**Picking one of the crystals of space group I-4m2 by its minimum direct gap**

Which of 10 crystals of space group I-4m2 reaches a minimum direct gap of 5.07 eV, within 0.20 eV? We compute candidates one by one using G0W0@PBE in VASP. The structures come from an earlier relaxation with PBEsol, a different method from the one used here. The mean atomic mass is already known for every candidate:

```
candidate	mean atomic mass (u)
Li2ScInO4	29.7
Sn2CO2	56.3
Si3GeSn2	65.7
In3AsP2	80.2
ZrHf2SiO8	50.4
Al2BAs3	48.3
ZrSiO4	30.6
Si2Ge	42.9
MgScSe2I	70.8
RbMg2AsSe	57.6
```

The choice follows a trend from earlier results: in crystals of space group I-4m2, the mean atomic mass and minimum direct gap mostly move in opposite directions, so a higher mean atomic mass points to a smaller minimum direct gap. We begin the search at Al2BAs3, which yields 1.56 eV. We need a higher value and turn to Li2ScInO4, with a lower mean atomic mass of 29.7 u. It returns 4.95 eV. That settles it. This crystal is the one sought, found after two runs.